For Cd2I3Cl (single layer), the share of I replaced by Br is sought that gives a mean nearest-neighbour distance of 2.8342 Å to within 0.0060 Å. Each setting is evaluated with PBE in CP2K 2026.2. Because the runs were restricted to 0, 33.3, 50, 83.3 and 100 %, intermediate settings are not considered here.

For the first run, at 100 %, the value obtained is 2.7695 Å. Because the opening run at the extreme end of the range already produced a value below the target, the search could move in one direction only. At 50 % the result was 2.8214 Å. Drawing a straight line through the two most recent results puts the target near 38 %. The closest setting that can be used, 33.3 %, yields 2.8367 Å. That value is acceptable, and the search is complete.